The aim is a volume per atom of 34.5 Å³ for K2MnPI (Ima2), with a tolerance of 0.1 Å³. The required biaxial strain in the (100) plane is located by a series of PBE calculations in the unnamed plane-wave code. The settings considered here are restricted to 0, +1, +2 and +3 %.

At +2 %, a value of 35.4 Å³ is obtained. It is known that stretching a crystal usually gives it more volume. With the current value too high, the calculation was therefore repeated at 0 %, which yielded 34.5 Å³. The target is thus reached within the tolerance, and the search was completed after two runs.